**Tuning the lattice parameter c of Al7As2P3N2 (Cm) through the pressure**

To find the pressure at which Al7As2P3N2 (Cm) attains a lattice parameter c of 10.8615 Å, within 0.0100 Å, we performed a series of PBEsol calculations with VASP. Since runs are possible only at 0, 1.5, 3 and 6 GPa, the answer is restricted to these values.

At 6 GPa, the initial run gives 10.6705 Å. It is known that pressure usually shortens the lattice parameters. As the current result was too low, this pointed to 3 GPa as the next setting, and the run there gave 10.7931 Å. The straight line defined by the last two results crosses the target at approximately 1.3 GPa, so the next run was made at 1.5 GPa, the nearest available setting. It yields 10.8572 Å. This value lies within the tolerance, so the search was complete after three runs.